We search for the share of S replaced by Se at which the mean nearest-neighbour distance of Mo2TeS3 (single layer) equals 2.564 Å within 0.005 Å, using PET-MAD-S 1.6 in UPET. Runs can only be done at 0, 33.3, 66.7 and 100 %. Nothing in between is available.

We start at 66.7 % and obtain 2.503 Å. The value is below the target. To find the direction, a second run is made at 0 %, giving 2.453 Å. Moving in the opposite direction, to 100 %, gives 2.562 Å. This lies within the tolerance, and the search ends.